A target substitution energy among nitrogen-doped crystals that contain oxygen

This search looks through 8 nitrogen-doped crystals that contain oxygen for a substitution energy of 5.266 eV, within 0.100 eV. I ran r2SCAN calculations in the unnamed code for one candidate after another. The table below gives the change in volume per atom of each candidate, taken from earlier calculations.

| candidate | crystal structure | defect | change in volume (%) |
|---|---|---|---|
| HfTi3O8 | Cm | N-doped, cell of 36 atoms | 0.68 |
| Y2Ti2O7 | Fd-3m | N-doped, cell of 44 atoms | 0.58 |
| CaFe2Si4O12 | C2 | N-doped, cell of 38 atoms | −0.33 |
| In2CO | P3m1 | N-doped, cell of 36 atoms | −0.14 |
| InCu7O4 | C2/m | N-doped, cell of 24 atoms | −1.79 |
| MgCr2O4 | I4_1/amd | N-doped, cell of 28 atoms | −0.08 |
| Re3MoO12 | P4/mmm | N-doped, cell of 32 atoms | 0.65 |
| TiNiO3 | R-3 | N-doped, cell of 40 atoms | −0.33 |

Among nitrogen-doped crystals that contain oxygen, earlier results indicate that a larger change in volume per atom usually comes with a higher substitution energy. This tells me which candidate to try. Starting candidate: N-doped In2CO, result 2.793 eV. Since the value falls short of the target, I took N-doped HfTi3O8, whose change in volume per atom is larger at 0.68 %. The result was 5.505 eV. Linear estimate: change in volume per atom of about 0.61 %. Nearest remaining candidate: N-doped Y2Ti2O7, 0.58 %. Result: 5.383 eV. Since the value exceeds the target, I took N-doped MgCr2O4, whose change in volume per atom is smaller at −0.08 %. The result was 4.216 eV. The search closes without a match. Judging by the guiding rule and what I have computed so far, the change in volume per atom of the wanted crystal should be between −0.08 % and 0.58 %. Among the candidates I have not yet tried, none lies in this window. The nearest value I obtained was N-doped Y2Ti2O7's, at 5.383 eV.